## The maximum zone-centre phonon frequency without LO shift of crystals that contain iridium and the closest match to a target

A maximum zone-centre phonon frequency without LO shift of 278 cm⁻¹, within 10 cm⁻¹, is the target for a search among 9 crystals that contain iridium. The calculations use PET-OMAD-S in UPET, one candidate after another. The mean nearest-neighbour distance of each candidate is known from earlier calculations and is listed below.

```
candidate          mean nearest-neighbour distance (Å)
LiAl2Ir (Heusler)                               2.5938
AgIr3 (P4/mmm)                                  2.6787
TiAgIr2 (P4/mmm)                                2.7171
Al3Rh2Ir (Cmmm)                                 2.5699
IrWO4 (Cmmm)                                    1.9733
AgPtIr3 (R3m)                                   2.6984
Nb3Ir (Pm-3n)                                   2.6325
Au3Pd2Ir (C2/m)                                 2.7710
HfTlIrRu (F-43m)                                2.7925
```

For crystals that contain iridium, earlier results link a larger mean nearest-neighbour distance to a lower maximum zone-centre phonon frequency without LO shift in most cases. The choice of the next candidate follows this trend.

The calculation for Au3Pd2Ir comes first and yields 194 cm⁻¹.

Since the value lies below the target, AgIr3 is chosen next for its smaller mean nearest-neighbour distance of 2.6787 Å. It yields 214 cm⁻¹.

To raise the result, a crystal with a smaller mean nearest-neighbour distance is taken: Al3Rh2Ir (2.5699 Å). Its result is 349 cm⁻¹.

The last two results, joined by a straight line, call for a mean nearest-neighbour distance near 2.6271 Å. Among those left, Nb3Ir (2.6325 Å) is closest. It gives 276 cm⁻¹.

This is the crystal that was looked for, and the search stops here.